The aim is to find the strain along [001] under uniaxial stress at which the volume per atom of SrS (rock salt) comes to 26.98 Å³, within 0.03 Å³. Calculations with PBEsol in ABINIT are used for this. Runs may be made at 0, +1, +2 and +3 %. No other settings are possible.

The search begins at +1 %, with a result of 26.78 Å³. It is known that stretching a crystal usually gives it more volume. With the current value too low, this points to +3 % as the next setting, which gives 27.17 Å³. A straight line through the last two runs reaches the target at about +2.0 %. The nearest setting available is +2 %, which gives 26.97 Å³. The result lies within the tolerance of the target value, so the search is complete after three runs.